Finding a crystal with a given band gap among crystals with the wurtzite structure

This page records a search among 8 crystals with the wurtzite structure for a band gap of 1.108 eV, with a tolerance of 0.050 eV. Each candidate is calculated in turn with PBE+rVV10L in VASP. From previous calculations, the volume per atom of each candidate is as follows.

```
candidate  volume per atom (Å³)
CdSe                      29.27
SnC                       16.38
InP                       26.07
CdS                       25.65
CdTe                      35.49
GaN                       11.65
BP                        11.69
SiC                       10.46
```

Among crystals with the wurtzite structure, a larger volume per atom has mostly gone with a smaller band gap in earlier results. We use this to choose the next candidate.

1. A first calculation, for SiC, yields a band gap of 2.236 eV.
2. The result is too high. Choosing a larger volume per atom, we take CdSe, whose volume per atom is 29.27 Å³, and get 0.509 eV.
3. The last two results, taken on a straight line, reach the target at a volume per atom of approximately 22.75 Å³. The candidate closest to this value is CdS (25.65 Å³), for which the result is 1.073 eV.

This crystal is the one sought, which ends the search after three runs.